Which biaxial strain in the (0001) plane gives GaIn2N3 (P-3m1) a density of 8.38 g/cm³, within 0.02 g/cm³? Calculations with PBEsol in Quantum ESPRESSO 7.5 settle this. We pick the answer from -2, -1, 0, +1 and +2 %, because those are the only settings we can run.

Starting at 0 %, we obtain 8.25 g/cm³. With the value too low, we turn to -1 %, because stretching a crystal usually lowers its density. This run gives 8.38 g/cm³. The result falls within the tolerance, and we stop after two runs.